The aim is to find the biaxial strain in the (111) plane at which the Fermi velocity of Sr (bcc) reaches 2.94 ×10⁵ m/s, within 0.01 ×10⁵ m/s. Calculations with r2SCAN in GPAW 26.7.0 are used to answer this. Calculations are available only at the settings -1.5, -0.75, 0, +0.75 and +1.5 %.

Starting at 0 %, the calculation produces 2.89 ×10⁵ m/s.

The first result falls short of the target. To learn which way the value changes, a second run is made at -1.5 %, and it yields 2.82 ×10⁵ m/s.

The last two results, joined by a straight line, point to about +1.07 %. Since the nearest available setting is +0.75 %, the next run is made there. It gives 2.94 ×10⁵ m/s.

This meets the target of 2.94 ×10⁵ m/s within the tolerance, and the search concludes after three runs.